Searching crystals of space group R-3m that contain iodine for a target density

Which of 9 crystals of space group R-3m that contain iodine has a density of 5.333 g/cm³, within 0.100 g/cm³? We calculate the density one candidate at a time with PBE in VASP 6.6.1.

Here are the candidates together with their known mean atomic mass.

| candidate | mean atomic mass (u) |
|---|---|
| K2ICl | 60.1 |
| NaAg2I3 | 103.2 |
| K2IF | 56.0 |
| Nd3Si2I | 102.6 |
| OsI | 158.6 |
| SiPbI2 | 122.3 |
| Na2IF | 48.0 |
| K2IBr | 71.2 |
| GeI | 99.8 |

We let earlier results for crystals of space group R-3m that contain iodine guide the choice. In those, the ones with a higher mean atomic mass mostly have a higher density.

1. The first candidate is K2IBr, with a density of 2.822 g/cm³.
2. Too low. We move to GeI, whose mean atomic mass is higher at 99.8 u, and get 5.281 g/cm³.

With this result within the tolerance, we have found our crystal after two runs in total.